For Hf2Ti3SiCN3 (Imm2), the pressure is varied until the calculated change in volume per atom equals -1.664 % within 0.200 %. All runs use PET-OMAD-S in UPET. Calculations are available only at the settings 1.5, 3, 4.5 and 6 GPa.

Starting at 3 GPa, the calculation produces -2.749 %. The first result falls short of the target. To learn which way the value changes, a second run is made at 1.5 GPa, and it yields -1.553 %. The run at 1.5 GPa gives -1.553 %, which is close enough to -1.664 %. The search ends after two runs.